### Linear thermal expansion coefficient at 300 K of MgF2 (rutile) as a function of share of F replaced by H

For MgF2 (rutile), the share of F replaced by H is varied until the linear thermal expansion coefficient at 300 K is within 0.2 ×10⁻⁶/K of 9.0 ×10⁻⁶/K. All runs use PBEsol in VASP 6.6.1. Runs exist for 0, 37.5, 62.5, 75 and 100 % only. Other settings are not covered.

The first run, at 37.5 %, gives 9.4 ×10⁻⁶/K. Too high. To find the direction, the next run is made at 0 %, giving 10.0 ×10⁻⁶/K. Fitting a straight line to the last two results puts the target near 63 %. The run at 62.5 %, the closest available setting, gives 8.2 ×10⁻⁶/K. The search ends without a match. The target 9.0 ×10⁻⁶/K lies between the results for the adjacent settings 37.5 % and 62.5 %, and both are outside the tolerance. 37.5 % comes closest (9.4 ×10⁻⁶/K). A straight line between the two results gives about 46 %.